Target: a minimum direct gap of 2.85 eV for SiGe (zinc blende), within 0.06 eV, set by thickness of a hydrogen-capped film with (110) faces. Runs use HSE06@PBE in GPAW. Before these calculations, each structure was relaxed with PBE. The accessible settings are limited to 4, 6, 7.9 and 9.9 Å.

First run: 7.9 Å, with 1.87 eV. Too low, with no direction known from one run. A second run at 4 Å gives 2.85 eV. This meets the target within the tolerance, and no further runs are needed.